A worked search: density across crystals of space group I-4m2

Here we search among crystals. There are 12 crystals of space group I-4m2 to choose from. We want a density of 6.1 g/cm³ (within 0.2 g/cm³). Each calculation uses UPET 0.3.1 with PET-MAD-S 1.6 and covers one candidate. Each candidate's mean atomic mass is known in advance. The table gives it:

| candidate | mean atomic mass (u) |
|---|---|
| Ga5As3N2 | 60 |
| Sc2AlInN4 | 36 |
| W2Si3C5 | 51 |
| HfSi2SnO8 | 40 |
| Ti4CS | 39 |
| SiGe9 | 68 |
| LiTa2InN4 | 67 |
| Si4Ge5Sn | 59 |
| GeBi2Te2Se2 | 129 |
| Si2Sn | 58 |
| Zr2Hf2CN2 | 83 |
| W4CS | 130 |

We can use a trend seen in crystals of space group I-4m2. Those with a higher mean atomic mass mostly have a higher density. Candidate one is Zr2Hf2CN2, with a result of 9.9 g/cm³. Too high, so the next pick has a lower mean atomic mass. That is HfSi2SnO8, at 40 u, and it comes out at 6.2 g/cm³. This crystal is the one we were looking for.